# Elastic constant C11 of crystals of two elements: locating a target value

Which of the 10 crystals of two elements has an elastic constant C11 of 55.9 GPa, within 10.0 GPa, is found by calculating candidates in turn with r2SCAN in GPAW.

For each candidate, the volume per atom is already available from previous calculations:

```
candidate    structure  volume per atom (Å³)
ZrZn3       Cu3Au type                16.426
GaIr         CsCl type                13.903
SiPb3            P-4m2                35.444
CoH          rock salt                 6.302
LiCd             Fd-3m                18.530
ZnTe       zinc blende                28.335
BAs        zinc blende                13.704
NbRu3       Cu3Au type                14.553
TiAl            P4/mmm                16.054
K3Bi             Fm-3m                39.272
```

The choice is guided by earlier results for crystals of two elements: in these, a larger volume per atom mostly comes with a lower elastic constant C11.

The first candidate is CoH. Its elastic constant C11 comes out at 367.2 GPa.

The value is above the target. The next candidate, ZnTe, has a larger volume per atom of 28.335 Å³ and yields 72.2 GPa.

Too high, so a larger volume per atom is chosen: SiPb3, at 35.444 Å³. Result: 55.3 GPa.

The tolerance is met, and the search ends with this crystal.